**Shear modulus of crystals of three elements: search for a target value**

The aim was to find which of 9 crystals of three elements had a shear modulus of 8.5 GPa, within 0.6 GPa. The shear modulus was calculated for one candidate at a time with r2SCAN+D3(BJ) in GPAW.

The table below lists the volume per atom of each candidate, taken from earlier calculations.

| candidate | structure | volume per atom (Å³) |
|---|---|---|
| HfSeS | P-3m1 | 23.6 |
| HfSnS4 | P3m1 | 22.8 |
| CsPbI3 | cubic perovskite | 49.7 |
| HfSeS | P3m1 | 23.6 |
| HgCdTe2 | P3m1 | 34.7 |
| CsPbBr3 | cubic perovskite | 41.0 |
| CsPbCl3 | cubic perovskite | 35.7 |
| NaSnP | P6_3mc | 24.9 |
| Cd2SeS | P-4m2 | 26.6 |

For crystals of three elements, a larger volume per atom had mostly gone with a lower shear modulus in earlier results, and this was used to decide which candidate to try.

1. For Cd2SeS, the first candidate, the shear modulus came out as 15.5 GPa.
2. The value was above the target. A larger volume per atom was needed, and CsPbCl3, at 35.7 Å³, gave 10.9 GPa.
3. A straight line through the last two results put the target at a volume per atom of about 40.4 Å³. Of the candidates left, CsPbBr3 came nearest, at 41.0 Å³, and gave 9.7 GPa.
4. Too high, so the search moved to a larger volume per atom, choosing CsPbI3 at 49.7 Å³. It gave 8.3 GPa.

This crystal met the target within the tolerance, so the search ended here.